Among 11 crystals that contain gallium, we look for one whose mean nearest-neighbour distance comes to 2.566 Å, with a tolerance of 0.040 Å. We compute the mean nearest-neighbour distance candidate by candidate, using WC in SIESTA.

For every candidate, the mean atomic mass is already known. The table shows these values.

```
candidate     structure  mean atomic mass (u)
GaTlTe2          I4/mcm                 132.3
BeGa2O4          P2_1/m                  30.4
Ga3InO6              Cm                  42.0
GaInTe2            I222                 109.9
ScGaN2            P-4m2                  35.7
Al5GaN6            P31m                  24.1
GaGeBiS4          I-4m2                  68.5
Lu2AlGaO6            Cm                  54.3
GaCu6Sn           P-6m2                  71.2
AlGa5N6            P3m1                  38.3
AlGaIn2Te3Se       Immm                  98.5
```

For crystals that contain gallium, earlier results link a higher mean atomic mass to a larger mean nearest-neighbour distance in most cases, and this guides the choice.

We begin the search with BeGa2O4. Its mean nearest-neighbour distance comes out as 1.746 Å. With the result below the target, we turn to a higher mean atomic mass. The candidate GaInTe2 has a mean atomic mass of 109.9 u and gives 2.890 Å. A linear estimate from the last two results points to a mean atomic mass of about 87.4 u. AlGaIn2Te3Se comes closest among those left, with 98.5 u, and gives 2.877 Å. This is above the target, so we pick a crystal with a lower mean atomic mass next: GaCu6Sn, with a mean atomic mass of 71.2 u. It gives 2.566 Å. The result falls within the tolerance, so this is the crystal the search is after.